For Ga3Se2S (single layer), we seek the biaxial strain in its plane giving a band gap of 3.082 eV, with a tolerance of 0.050 eV, from HSE06@PBE calculations carried out in GPAW. The calculations start from structures previously relaxed with PBE. Calculations are available only at -1.5, 0, +1.5 and +3 %.

The first run, at +1.5 %, gives 2.405 eV. The result lies below the target. To establish the direction, a second run at -1.5 % is needed, and it gives 3.106 eV. With this, the search for 3.082 eV is complete after two runs. An interpolation between the runs puts the setting for exactly 3.082 eV at about -1.40 %.